# Matching a set formation energy within a group of crystals that contain zirconium

This search covers 12 crystals that contain zirconium. The goal is a formation energy of -0.623 eV/atom, within 0.100 eV/atom. Candidates are calculated one at a time with LDA in SIESTA 5.4.2.

Previous calculations provide the mean nearest-neighbour distance for all candidates. They are listed in the following table.

| candidate | structure | mean nearest-neighbour distance (Å) |
|---|---|---|
| ZrHfTiNbO8 | P2 | 1.9798 |
| ZrWSi4 | C2/m | 2.6279 |
| ZrWO5 | I4mm | 1.8602 |
| ZrSnS4 | C2/m | 2.5457 |
| ZrSe2 | CdI2 type | 2.6675 |
| ZrSe2 | P6_3/mmc | 2.6919 |
| ZrHfSi2O8 | I-4 | 1.7283 |
| Zr2Pb2Te3Se3 | Amm2 | 2.7730 |
| ZrAg | CsCl type | 2.9106 |
| ZrCoSb | half-Heusler | 2.5930 |
| ZrMoCN | R3m | 2.1920 |
| ZrPbN2 | R-3m | 2.3401 |

For crystals that contain zirconium, earlier results link two properties. A larger mean nearest-neighbour distance mostly comes with a higher formation energy. We pick candidates with this in mind.

First comes ZrHfTiNbO8. The calculated formation energy is -3.528 eV/atom. This is too low. So we pick a crystal with a larger mean nearest-neighbour distance: ZrAg, with 2.9106 Å. It gives -0.033 eV/atom. The last two results give a linear estimate. The target should lie at a mean nearest-neighbour distance of about 2.7535 Å. Among those left, Zr2Pb2Te3Se3 is closest at 2.7730 Å. It yields -0.682 eV/atom. The result is close enough to the target. This crystal is the answer.